Determination of the share of S replaced by Te that yields a target maximum gap near the Fermi level in ZnS (wurtzite)

Calculations with G0W0@r2SCAN in VASP are used to find the share of S replaced by Te at which the maximum gap near the Fermi level of ZnS (wurtzite) is 3.2 eV, within 0.1 eV. All values refer to crystal structures that had been relaxed with HSE06 in an earlier step. The set of settings at which runs are possible is limited to 0, 5.56, 12.5 and 25 %.

The search begins at 25 %, where the value is 1.4 eV. The search began at an extreme of the available settings. The value obtained there was too low, which leaves only settings on one side. Of these, 12.5 % is taken next and gives 2.9 eV. The last step was in the correct direction but too small. A further step to 5.56 % yields 3.1 eV. The result is within the tolerance, so the search is complete after three runs.

All runs discussed in this section are summarised in the table below, in the order of execution.

```
share replaced (%)  max. gap near the Fermi level (eV)
25                                                 1.4
12.5                                               2.9
5.56                                               3.1
```